The aim is to find, among 9 crystals that contain zinc, a crystal whose maximum zone-centre phonon frequency without LO shift is 291.4 cm⁻¹ to within 20.0 cm⁻¹. Candidates were calculated one after another using r2SCAN in the unnamed code.

For each candidate, the mean nearest-neighbour distance has already been calculated. These values are collected below.

| candidate | mean nearest-neighbour distance (Å) |
|---|---|
| Mg2ZnCdO4 (P3m1) | 1.989 |
| ZnF2 (P4_2/mnm) | 2.017 |
| ZnPt (WC type) | 2.627 |
| ZnAu2O4 (I4_1/amd) | 1.965 |
| MgZn4S5 (R3m) | 2.342 |
| ZnCdCu2O4 (P4/mmm) | 2.186 |
| Mg2Zn2SeS3 (P3m1) | 2.396 |
| ZnCu2GeSe4 (I-42m) | 2.406 |
| MgZnTe2 (Pmc2_1) | 2.688 |

Earlier results for crystals that contain zinc show that those with a larger mean nearest-neighbour distance mostly have a lower maximum zone-centre phonon frequency without LO shift. This tendency guides the choice of the next candidate.

The value obtained for ZnPt, the starting candidate, is 234.6 cm⁻¹. The next candidate is ZnCu2GeSe4, selected for its smaller mean nearest-neighbour distance of 2.406 Å, since the previous value was too low. Its result is 264.5 cm⁻¹. Linear estimate from the last two results: a mean nearest-neighbour distance of about 2.207 Å. The closest remaining candidate is ZnCdCu2O4, at 2.186 Å. It gives 581.6 cm⁻¹. The last two results define a straight line. It reaches the target at a mean nearest-neighbour distance of about 2.387 Å. Among those left, Mg2Zn2SeS3 is closest, at 2.396 Å, and gives 401.5 cm⁻¹. With four runs completed, the search is closed without a result. The wanted crystal is expected to have a mean nearest-neighbour distance somewhere between 2.396 Å and 2.406 Å, according to the results and the rule followed throughout, and no untried candidate meets this condition. The closest value was 264.5 cm⁻¹, found for ZnCu2GeSe4.